Selecting among crystals of space group P31m by their volume per atom

The question here is which of 12 crystals of space group P31m has a volume per atom of 24.71 Å³ to within 0.80 Å³. We calculate the volume per atom candidate by candidate with PET-MAD-S 1.6, using UPET 0.3.1. The mean atomic mass is already known for every candidate and is listed below.

```json
[
  {"candidate": "Cd3Hg3TeSe2S3", "mean atomic mass (u)": 110.06},
  {"candidate": "Al5GaAs6", "mean atomic mass (u)": 54.51},
  {"candidate": "Al6SbAs3P2", "mean atomic mass (u)": 47.53},
  {"candidate": "B6P5N", "mean atomic mass (u)": 19.48},
  {"candidate": "ZnCd5Te6", "mean atomic mass (u)": 116.09},
  {"candidate": "Si2GeSn", "mean atomic mass (u)": 61.88},
  {"candidate": "Al5GaP6", "mean atomic mass (u)": 32.54},
  {"candidate": "Al3Ga2InN6", "mean atomic mass (u)": 34.94},
  {"candidate": "Zn5CdTe3Se3", "mean atomic mass (u)": 88.25},
  {"candidate": "AlGa5As6", "mean atomic mass (u)": 68.76},
  {"candidate": "Al5GaN6", "mean atomic mass (u)": 24.06},
  {"candidate": "Al5GaSb6", "mean atomic mass (u)": 77.93}
]
```

Earlier work on crystals of space group P31m shows that their mean atomic mass and volume per atom mostly rise together: a higher mean atomic mass tends to mean a larger volume per atom. This informs our choice.

First in line is Al6SbAs3P2. Its volume per atom is 23.10 Å³. Since the value is too low, the next candidate should have a higher mean atomic mass. We chose Al5GaAs6, with 54.51 u, and found 22.93 Å³. Al5GaAs6 does not follow the rule of thumb: its result lies further from the target, so the mean atomic mass is not the whole story. The search continues. Being below the target, this calls for a candidate with a higher mean atomic mass. Si2GeSn, at 61.88 u, gives 24.20 Å³. The result falls within the tolerance, so this is the crystal the search was after.